# A target maximum zone-centre phonon frequency without LO shift among crystals that contain nickel

We want to find, among 12 crystals that contain nickel, a crystal whose maximum zone-centre phonon frequency without LO shift is 373.6 cm⁻¹, allowing 6.0 cm⁻¹. The maximum zone-centre phonon frequency without LO shift is calculated for one candidate after another with SevenNet-0 in SevenNet 0.13.0. From earlier calculations we already know the mean nearest-neighbour distance of every candidate. They are collected here.

```
candidate     structure  mean nearest-neighbour distance (Å)
AlNiCuAg          F-43m                                 2.60
Ni3Si5P            P3m1                                 2.31
TiAlNi2         Heusler                                 2.55
ScGa2Ni2         I4/mmm                                 2.48
NiCu5Sn2           Pmm2                                 2.62
FeNiO2             P3m1                                 2.15
Ti2Co5NiW2       P4/mmm                                 2.52
Ni8Si3Ge5            Pm                                 2.34
Ni3Ag3Sn2          Pmm2                                 2.71
Fe3Co2Ni          P-3m1                                 2.46
NiCu2Pt            P3m1                                 2.55
Co2Ni2RuSi10       R-3m                                 2.32
```

Earlier results for crystals that contain nickel show that those with a larger mean nearest-neighbour distance mostly have a lower maximum zone-centre phonon frequency without LO shift, and this guides the choice.

The first candidate is TiAlNi2, and its maximum zone-centre phonon frequency without LO shift comes out as 252.3 cm⁻¹. Too low. The next candidate, Co2Ni2RuSi10, has a smaller mean nearest-neighbour distance of 2.32 Å and gives 376.1 cm⁻¹. With this crystal the target of 373.6 cm⁻¹ is met, and the search ends after two runs.